## The biaxial strain in its plane at which NiIBr (single layer) reaches a target film height

Runs with PBEsol in GPAW 26.7.0 are used to find the biaxial strain in its plane at which NiIBr (single layer) has a film height of 2.754 Å, to within 0.006 Å. Calculations are available only at the following settings: 0, +1, +2 and +4 %.

The first run, at 0 %, gives 2.865 Å. The first run was made at a setting at one end of the range, and its value was too high, so only settings on one side remain. The next run therefore uses +1 %, which gives 2.836 Å. A linear estimate from the last two runs puts the target at about +3.8 %. The closest setting available is +4 %, and it gives 2.755 Å. That is close enough to 2.754 Å, and no further runs are made. In total three runs were needed.